Calculations with VASP 6.6.1 at the PBEsol level are employed to determine the biaxial strain in the (001) plane at which the mean nearest-neighbour distance of Zn2PdPt (Pmmm) equals 2.619 Å within 0.002 Å. It should be kept in mind that the available settings are limited to -2, -1, 0, +1 and +2 %.

Starting at +2 %, one obtains 2.667 Å. The result so far was too high, and since stretching a crystal usually moves its atoms apart, the next run used +1 %, which gave 2.653 Å. Linear estimation from the two most recent results places the target near -1.4 %. The closest setting on offer is -1 %, where the result is 2.629 Å. The last two results, joined by a straight line, point to a setting of about -1.8 %. The nearest one, -2 %, gives 2.618 Å. This value is within the tolerance of the target, so no further runs were needed, and the search was complete after four runs.